Runs with r2SCAN in the unnamed code are to find the strain along [010] under uniaxial stress at which the maximum zone-centre phonon frequency without LO shift of Sr2MnO3 (Immm) is 544.96 cm⁻¹, within 3.00 cm⁻¹. The settings are limited to -1, -0.5, 0, +0.5 and +1 %.

The first setting, 0 %, gives 534.59 cm⁻¹.

The result is too low. To find the direction, a run at -0.5 % follows: 550.89 cm⁻¹. The search ends with no setting in tolerance. The results for the neighbouring settings -0.5 % and 0 % bracket the target of 544.96 cm⁻¹. -0.5 % comes closest, at 550.89 cm⁻¹. Interpolating linearly between them gives about -0.32 %.